### Dependence of the band gap of Rb2TiCu2S4 (P4_2/mcm) on biaxial strain in the (001) plane

We sought the biaxial strain in the (001) plane at which the band gap of Rb2TiCu2S4 (P4_2/mcm) reaches 1.60 eV within 0.01 eV, using PBEsol calculations in CP2K 2026.2. The crystal structures had previously been relaxed with r2SCAN. Calculations are available only at the following settings: -0.5, 0, +0.5 and +1 %.

The first run, at 0 %, gives 1.57 eV. This is too low, and since the direction of change is not yet known, a second run was made at +0.5 %. It gives 1.60 eV. This agrees with the target of 1.60 eV within the tolerance, and the search ends after two runs.